This memo sets out a search for the pressure giving LiCuS (half-Heusler) a band gap of 1.654 eV within 0.030 eV, using r2SCAN+D3(BJ) calculations in the unnamed plane-wave code. The settings that can be calculated are 0, 4, 8 and 12 GPa. Values in between cannot be run.

The first run, at 0 GPa, gives 1.472 eV. The first result, taken at the end of the range, falls short of the target. That leaves settings on one side only, and 8 GPa is tried next, giving 1.828 eV. Drawing a straight line through the two most recent results puts the target near 4.1 GPa. At 4 GPa, the closest available setting, the result is 1.662 eV. That is close enough to the target, and the search stops at this point.

All calculations referred to above are set out below in the order performed.

\begin{tabular}{lr}
\hline
pressure (GPa) & band gap (eV) \\
\hline
0 & 1.472 \\
8 & 1.828 \\
4 & 1.662 \\
\hline
\end{tabular}